The task is to find the pressure at which the lattice parameter c of InCu4Bi (P-6m2) reaches 5.5396 Å, within 0.0200 Å. This is determined by calculations with r2SCAN in VASP. Calculations are available only at the following settings: 0, 4, 8 and 12 GPa.

Run 1 at 0 GPa gives 5.6621 Å.

The last value is too high. Because pressure usually shortens the lattice parameters, the search moves to 4 GPa. The result there is 5.5297 Å.

This is within the tolerance, and the search ends.

Interpolated between the calculated settings, the point at which the value equals 5.5396 Å lies at about 3.70 GPa.